## Si4C (R3m): biaxial strain in the (0001) plane required for a target volume per atom

Runs with Tersoff in LAMMPS are used to locate the biaxial strain in the (0001) plane at which the volume per atom of Si4C (R3m) equals 15.730 Å³, within 0.020 Å³. Available settings for the runs: -0.5, 0, +0.5 and +1 %. No other values can be run.

Starting at +0.5 %, the result is 15.842 Å³.

So far the value is too high. The next run uses -0.5 %, chosen because stretching a crystal usually gives it more volume. It gives 15.606 Å³.

The last two runs, joined by a straight line, put the target near +0.03 %. At 0 %, the nearest setting, the result is 15.723 Å³.

That meets the target 15.730 Å³ within tolerance. Search stopped after three runs.